I sought the share of Ca replaced by Mg at which the volume per atom of Ca4LiB3N6 (Im-3m) reaches 12.400 Å³ within 0.100 Å³, using PBEsol calculations in Quantum ESPRESSO 7.5. Calculations can be carried out only at the following settings: 0, 25, 50, 75 and 100 %.

The first run, at 50 %, gave 11.188 Å³. With the result below the target and no direction yet known, I tried 25 % next, which gave 11.808 Å³. From a linear estimate through the last two points, the target should lie at roughly 1 %. I chose 0 % as the nearest available setting, which gave 12.461 Å³. With this value inside the tolerance, I stopped the search after three runs in total.

For reference, I give every run in the following table, in the order in which it was performed.

```
share replaced (%)  volume per atom (Å³)
50                                11.188
25                                11.808
0                                 12.461
```